The task is to find, among 11 crystals of three elements, one with a transverse speed of sound of 1.190 km/s within 0.060 km/s. Candidates are calculated one by one with MACE-MPA-0 in MACE 0.3.16.

The table gives the volume per atom of the candidates, known from earlier calculations.

```
candidate  structure  volume per atom (Å³)
CaHfAs2         R-3m                 22.90
TiNiGe         P-62m                 13.98
HfNiSi2       P4/mmm                 14.09
AlGa2N3       Cmc2_1                 11.36
LaAlO3          R-3c                 11.17
LuY2N3         P-3m1                 14.38
Al6CuRu2        C2/m                 13.86
Al4CuIr       P4/mmm                 16.74
SrGa2O4           Cc                 15.14
K2TaI6         Fm-3m                 42.08
ZrMoS2          Pmm2                 16.00
```

Earlier results for crystals of three elements show that those with a larger volume per atom mostly have a lower transverse speed of sound. This guides the choice among the candidates.

The calculation for LuY2N3 comes first and yields 4.036 km/s.

The value is too high. With a larger volume per atom of 22.90 Å³, CaHfAs2 is next and gives 2.725 km/s.

This is too high, so the next candidate has a larger volume per atom: K2TaI6, at 42.08 Å³. It gives 1.151 km/s.

This crystal meets the target of 1.190 km/s within the tolerance and is the one that was looked for.